The task is to find the strain along [001] under uniaxial stress at which GaAs (zinc blende) has a density of 4.97 g/cm³, to within 0.01 g/cm³. The answer is sought through PET-OMat-S calculations in UPET. Calculations are available at the following settings only: 0, +1.5, +3 and +4.5 %.

The first calculation, at 0 %, yields 5.04 g/cm³. The last value was too high, and stretching a crystal usually lowers its density. Accordingly, +1.5 % is tried next and yields 5.01 g/cm³.

A linear estimate from the last two results places the target near +3.5 %. The closest setting that can be used is +3 %, which yields 4.98 g/cm³. That result lies within the tolerance, and the search is complete.